### Matching a target density in MnAs (Pnma) by varying the biaxial strain in the (001) plane

This search looks for the biaxial strain in the (001) plane that brings the density of MnAs (Pnma) to 7.654 g/cm³, with a tolerance of 0.005 g/cm³, using PET-OMat-S calculations run in UPET. Only the settings -1.5, -1, -0.5 and 0 % were available for the runs.

At 0 %, the starting point, the result is 7.620 g/cm³.

With the value too low, the choice of the next setting follows from the fact that stretching a crystal usually lowers its density. Accordingly, −1 % is tried next, and it yields 7.688 g/cm³.

A straight line through the last two runs reaches the target at about −0.50 %. The nearest available setting is −0.5 %, which gives 7.655 g/cm³.

This is within the tolerance, and the search ends with three runs in total.